The question is at which biaxial strain in the (100) plane the mean nearest-neighbour distance of TaNbAsP (Imm2) reaches 2.5272 Å, within 0.0008 Å. Calculations with PBEsol in GPAW 26.7.0 answer it. Calculations are available only at -2.4, -1.6, -0.8 and 0 %, so the answer must be chosen from these settings.

Starting at -0.8 % gives 2.5331 Å. Because stretching a crystal usually moves its atoms apart, a value that is too high calls for a move to -2.4 %. That setting gives 2.5248 Å.

A straight line through the last two runs reaches the target near -1.94 %. The nearest available setting, -1.6 %, gives 2.5289 Å. Between the neighbouring settings -2.4 % and -1.6 % the result crosses 2.5272 Å, but no available setting lands within the tolerance. The closest is -1.6 %, at 2.5289 Å. A linear estimate puts the crossing at about -1.93 %.